Finding the biaxial strain in the (0001) plane that gives MgZn2O3 (P-3m1) a chosen band gap

At which biaxial strain in the (0001) plane does the band gap of MgZn2O3 (P-3m1) come to 1.81 eV, within 0.01 eV? This is answered with PBEsol in VASP. Values can be obtained at 0, +1.5, +3 and +4.5 %, but not in between.

The first setting is 0 %. It gives 1.83 eV. Too high a result at the end of the range leaves only one direction open. The first run gave such a result. The next run therefore uses +3 %. It yields 1.66 eV.

The target lies between the results at 0 % and +3 %. So the next run is at +1.5 %, between the two. It gives 1.76 eV. The best available setting is 0 %, with 1.83 eV. It is not within the tolerance of the target, 1.81 eV. The target falls between the results of the neighbouring settings 0 % and +1.5 %. Interpolating linearly between them gives about +0.4 %.